Target: a volume per atom of 18.24 Å³ within 0.01 Å³ for Ta (bcc). Variable: share of Ta replaced by Nb. Calculations: PBE, VASP. Given: calculations can be carried out at 0, 25, 50, 75 and 100 % and at no intermediate or further setting.

At 75 %, the first run gives 18.16 Å³. Since the value is too low and one run cannot show the direction, the next run is at 100 %. It gives 18.12 Å³. The linear estimate is about 25 %, and the nearest setting available is 25 %. It gives 18.24 Å³. The result lies within the tolerance around the target 18.24 Å³. The search stops after three runs.